Reaching a chosen strain normal to the plane in Ti2TaMo3 (Cmmm) by adjusting biaxial strain in the (001) plane

We want to find the biaxial strain in the (001) plane at which Ti2TaMo3 (Cmmm) attains a strain normal to the plane of -1.71 %, to within 0.20 %. This is done with a series of calculations using EAM in LAMMPS. A run is possible at each of -2, -1, +1 and +2 %, and these are the only settings we can use.

A first calculation at -2 % returns 1.61 %.

The result up to this point is too high. It is known that a crystal that is stretched in a plane usually gets thinner across it, so the setting has to be shifted accordingly, and with -1 % the calculation gives 0.81 %.

A linear estimate from the last two runs places the target at roughly +2.1 %, so the next run is at the nearest available setting, +2 %. It gives -1.63 %.

This meets the target of -1.71 % within the tolerance, and so the search is finished.